**On the pressure required for a given lattice parameter a in MgZnO2 (P3m1)**

This page records a search for the pressure that brings the lattice parameter a of MgZnO2 (P3m1) to 3.289 Å (tolerance 0.001 Å), using vdW-DF-cx as implemented in SIESTA. The setting may take the values 0, 1.5, 3 and 6 GPa and no others.

Starting at 0 GPa, the calculation returns 3.301 Å.

The result up to this point is too high. Given that pressure usually shortens the lattice parameters, the setting 3 GPa is taken next, and it gives 3.289 Å. The tolerance is satisfied with this run, which concludes the search after two runs.